## Matching a target formation energy within crystals of space group Cm

We search among 9 crystals of space group Cm for a crystal with a formation energy of -0.32 eV/atom, within 0.02 eV/atom. We calculate the formation energy for one candidate at a time with PBEsol in the unnamed code.

The table below gives the volume per atom of every candidate from earlier calculations.

| candidate | volume per atom (Å³) |
|---|---|
| NaLaZrHfO6 | 13.243 |
| GaCdCuS3 | 20.230 |
| Ge2BiSb3Te8 | 31.899 |
| Ta4Co6CuRh | 12.724 |
| Ga6SbAs2P3 | 22.210 |
| AlGa4SbAsP3 | 22.164 |
| Ta5CrSi3C3 | 13.059 |
| Si3Ge2 | 21.012 |
| AlInBSb3 | 26.426 |

In earlier results for crystals of space group Cm, crystals with a larger volume per atom mostly show a higher formation energy. The search relies on this trend.

The search begins with GaCdCuS3, which yields -0.59 eV/atom. To bring the value up, we move to AlGa4SbAsP3, which has a larger volume per atom (22.164 Å³). Its result is -0.33 eV/atom. This makes it the crystal sought, and the search stops here.